Screening crystals of four elements for a crystal with a given density of states near the Fermi level

We search 9 crystals of four elements for a density of states near the Fermi level of 0.199 states/eV per atom, within 0.030 states/eV per atom, running rVV10 in VASP 6.6.1 for one candidate at a time.

We start from the mean nearest-neighbour distance of each candidate, known from earlier calculations:

| candidate | structure | mean nearest-neighbour distance (Å) |
|---|---|---|
| Si3GeSnC3 | P3m1 | 2.03 |
| TaNbTeSe3 | P3m1 | 2.67 |
| PtWSe2S2 | P2/m | 2.50 |
| ZrNbPb2O6 | P4mm | 2.15 |
| Mg2FeBr5Cl | P3m1 | 2.65 |
| Hf2TaNbN4 | Pmm2 | 2.25 |
| Nb3Co3Si2Ge | P-6 | 2.47 |
| Ti2TaNbN4 | Pmm2 | 2.18 |
| AgAuTcCl6 | R3 | 2.41 |

The choice is guided by earlier results for crystals of four elements, where a larger mean nearest-neighbour distance mostly went along with a higher density of states near the Fermi level.

For PtWSe2S2, the first crystal calculated, the density of states near the Fermi level is 0.562 states/eV per atom.

That result is too high, so a crystal with a smaller mean nearest-neighbour distance comes next: Hf2TaNbN4, whose mean nearest-neighbour distance is 2.25 Å. It gives 0.309 states/eV per atom.

A linear estimate based on the last two results gives a mean nearest-neighbour distance of about 2.14 Å. The closest remaining candidate, ZrNbPb2O6 with 2.15 Å, gives 0.489 states/eV per atom.

Contrary to the rule of thumb, ZrNbPb2O6 takes us further from the target. The mean nearest-neighbour distance is clearly not the only factor, and we continue. As the last result was too high, the search moved to a smaller mean nearest-neighbour distance and took Si3GeSnC3 (2.03 Å), giving 0.214 states/eV per atom.

That matches the target within the tolerance. This crystal is the one we were looking for.